Using SIESTA 5.4.2 with PBE, I went through 12 point defects in crystals that contain sodium one at a time to find one with a maximum gap near the Fermi level of 2.55 eV, within 0.20 eV. The table lists the distance to the site's neighbours of each candidate, known from previous calculations.

```
candidate   crystal structure                      defect  mean distance to neighbours (Å)
NaYF4                    R-3m                     6.25% O                            2.587
Na3ClO                  Pm-3m                     12.5% P                            2.545
NaF                 rock salt  Ba-doped, cell of 32 atoms                            2.559
NaLuS2                   R-3m  Sr-doped, cell of 28 atoms                            2.912
RbNaH2                 P4/mmm   K-doped, cell of 32 atoms                            2.715
Na2Ag2TeSe               P4mm  Br-doped, cell of 24 atoms                            3.239
RbNaH2O2                   Pm  Ag-doped, cell of 36 atoms                            2.233
NaAgH2O2             P2_12_12  Hg-doped, cell of 36 atoms                            2.472
NaLiCl2O8                Amm2  Se-doped, cell of 24 atoms                            1.710
NaLaMg4Bi4               P2/m                      25% Te                            3.175
NaHF2                    R-3m  Li-doped, cell of 32 atoms                            2.160
Na2Te                    Pnma   P-doped, cell of 24 atoms                            3.145
```

Past results on point defects in crystals that contain sodium point one way. A larger distance to the site's neighbours usually comes with a smaller maximum gap near the Fermi level, and that helps decide what to try. First candidate: P-doped Na2Te. Its maximum gap near the Fermi level comes out at 1.24 eV. The result is below the target, so the next candidate should have a smaller distance to the site's neighbours. Sr-doped NaLuS2 has 2.912 Å and comes out at 2.43 eV. That is the one. Finished after two runs.